Screening films that contain germanium by ionisation energy

The question is which of 12 films that contain germanium has an ionisation energy of 4.78 eV, to within 0.10 eV. We answer it with HSE06@PBE calculations in GPAW 26.7.0, one candidate at a time. Before these calculations, the crystal structures are relaxed with PBEsol.

The table below lists the band gap of each candidate from earlier calculations.

```
candidate         crystal structure                     film  band gap (eV)
GeSnTe2(010)                     Cm                    6.4 Å            0.6
ZrGeTe4(110)                 Cmc2_1                    7.7 Å            1.2
InAgGe2O6(11-20)                R-3                    7.8 Å            2.5
ZnGeN2(010)                  P2_1/c                    6.4 Å            2.9
SiGe5(010)                     Imm2         12.0 Å, H-capped            1.4
MgZnGe3O8(100)                    –  10 Å, Zn at the surface            5.0
Zn2GeSn2O8(100)                C2/m                    5.2 Å            3.9
Ge5Te4S(010)                     Cm                    8.2 Å            1.0
CaGeN2(110)                   I-42d                    5.7 Å            2.9
Na2ZnGeO4(110)               C222_1                   10.9 Å            4.4
SiGe(110)               zinc blende          7.9 Å, H-capped            1.8
ZrGeO4(100)                    C2/m                   16.9 Å            5.3
```

For films that contain germanium, earlier results link a larger band gap to a higher ionisation energy in most cases, which directs the search. The first candidate, Na2ZnGeO4(110), gives 6.84 eV. Being above the target, this points to a crystal with a smaller band gap, and InAgGe2O6(11-20), at 2.5 eV, yields 7.68 eV. With InAgGe2O6(11-20), the result moves the wrong way, against the rule of thumb. This means band gap does not account for everything, and we go on with the search. Since the result is too high, the next candidate has a smaller band gap. For GeSnTe2(010) (0.6 eV), we obtain 4.65 eV. The straight line through the last two results meets the target at a band gap of about 0.7 eV, so Ge5Te4S(010), with 1.0 eV, comes next. It gives 4.83 eV. The result identifies this crystal as the one sought.